# Dependence of the mean nearest-neighbour distance of MnB2 (P6/mmm) on pressure

For MnB2 (P6/mmm), the pressure is varied until the mean nearest-neighbour distance lies within 0.0020 Å of 1.8699 Å. The mean nearest-neighbour distance at each setting is calculated with PBEsol in VASP. Runs are available only at 0, 5, 10, 15 and 20 GPa.

We begin at 0 GPa and obtain 1.8987 Å. Because pressure usually brings the atoms closer together, a value that is too high calls for a move toward 5 GPa. That run gives 1.8885 Å. From the last two runs, a straight line places the target at roughly 14.1 GPa, so the nearest available setting, 15 GPa, is run next and gives 1.8702 Å. The result matches the target of 1.8699 Å within the tolerance, so the search stops after three runs.